Which of the films with (001) faces reaches a chosen electron affinity

Which of 11 films with (001) faces has an electron affinity of 3.989 eV, within 0.070 eV? We calculate the electron affinity with RPBE in SIESTA 5.4.2, one candidate at a time. The geometries rest on PBEsol, with which we relax each crystal before the calculations reported here.

The following table gives, for every candidate, the band gap known from earlier calculations.

```
candidate     crystal structure              film  band gap (eV)
HfO2(001)                rutile             9.6 Å           4.11
YNbO4(001)                 P2/c             5.3 Å           4.13
ZrHfO4(001)                P2/c            10.6 Å           3.32
KBrO4(001)               I4_1/a             6.5 Å           3.41
ZrO2(001)                P2_1/c             7.8 Å           3.91
LiAlO2(001)            P4_12_12             4.7 Å           3.63
Si3Ge2(001)                C2/m  10.6 Å, H-capped           1.33
GeSnO4(001)              P2_1/c             9.8 Å           0.86
Ta3N5(001)                 Cmcm             5.1 Å           0.75
Al4SiO8(001)               C2/m            22.1 Å           2.73
Mg4ZnO5(001)               Immm             7.5 Å           1.69
```

The choice of the next candidate follows a trend seen in earlier results for films with (001) faces: a larger band gap mostly comes with a smaller electron affinity.

For KBrO4(001), our first candidate, the calculation yields 3.746 eV.

Too low a value calls for a smaller band gap. With 3.32 eV, ZrHfO4(001) fits, and its calculation yields 2.142 eV.

The result for ZrHfO4(001) moves away from the target, against the rule of thumb, so the band gap is not all that counts. We continue the search. We are below the target and move to Si3Ge2(001), whose band gap of 1.33 eV is smaller. This gives 3.437 eV.

The value lies below the target. We therefore choose Ta3N5(001), with a smaller band gap of 0.75 eV, and obtain 4.002 eV.

This crystal matches the target 3.989 eV and ends the search after four runs.